For HgSe (zinc blende), we search for the share of Hg replaced by Pb that brings the lattice parameter a to 6.7701 Å, within 0.0300 Å. Each run uses HSE06 in VASP 6.6.1. The available runs use 0, 25, 50, 75 and 100 %, and nothing lies in between.

Starting at 25 %, we find 6.3532 Å. The result lies below the target, and one run leaves the direction open. We therefore calculate at 50 % and find 6.5206 Å. The value moves toward the target without reaching it. A run further on, at 75 %, returns 6.6899 Å. The last step goes the right way but not far enough, so we move on to 100 %. It gives 6.8532 Å. Since 6.7701 Å falls between the results of the adjacent settings 75 % and 100 %, and both lie outside the tolerance, no setting succeeds. The nearest is 75 % with 6.6899 Å. A linear estimate puts the target at roughly 87 %.